Which of 9 crystals that contain selenium has a density of 4.029 g/cm³ (tolerance 0.080 g/cm³)? Candidates are evaluated sequentially with vdW-DF-C09 in SIESTA 5.4.2.

The following table lists the known mean atomic mass of each candidate.

<table>
<tr><th>candidate</th><th>structure</th><th>mean atomic mass (u)</th></tr>
<tr><td>GeSe2</td><td>CdI2 type</td><td>76.9</td></tr>
<tr><td>Cd3Sn5Se8</td><td>Fmm2</td><td>97.7</td></tr>
<tr><td>AlPSe4</td><td>I-4</td><td>62.3</td></tr>
<tr><td>ZrPtSe4</td><td>P2/m</td><td>100.4</td></tr>
<tr><td>Bi4Se3S3</td><td>P2/m</td><td>116.9</td></tr>
<tr><td>AlAuTeSe</td><td>Pmm2</td><td>107.6</td></tr>
<tr><td>TiSe2</td><td>CdI2 type</td><td>68.6</td></tr>
<tr><td>WMoSe4</td><td>P3m1</td><td>99.3</td></tr>
<tr><td>Zn3Te2Se</td><td>C222</td><td>88.4</td></tr>
</table>

Among crystals that contain selenium, previous calculations indicate that those with a higher mean atomic mass mostly have a higher density, which is used to select the next candidate.

The search starts with TiSe2: 5.437 g/cm³. The next candidate, AlPSe4, has a lower mean atomic mass of 62.3 u, chosen because the last result was too high. Its result is 4.078 g/cm³. This is the crystal that was sought, and the search ends.